**The band gap of GaAs (zinc blende) as a function of share of As replaced by P**

The question is at which share of As replaced by P the band gap of GaAs (zinc blende) reaches 1.594 eV, within 0.070 eV. Calculations with PBE in VASP 6.6.1 answer it. Calculations are available only at 0, 25, 50, 75 and 100 %, so the answer must be chosen from these settings.

The first run, at 75 %, gives 1.159 eV.

The result lies below the target, but one run cannot tell which way the setting should move. A run at 100 % gives 1.585 eV.

The target of 1.594 eV is thereby reached within the tolerance, after two runs in total.